Pressure required for a target lattice parameter a in GeBi2Te2S2 (I-4m2)

Which pressure brings the lattice parameter a of GeBi2Te2S2 (I-4m2) to 5.867 Å, within 0.010 Å? PBE calculations in VASP are made at several settings to find out. The available settings are limited to 0, 2, 4 and 8 GPa.

At 0 GPa, the first result is 6.015 Å. So far the value was too high. The next setting, 4 GPa, lies on the side indicated by the fact that pressure usually shortens the lattice parameters. Its result was 5.873 Å. This lies within the tolerance of the target, so the search ends.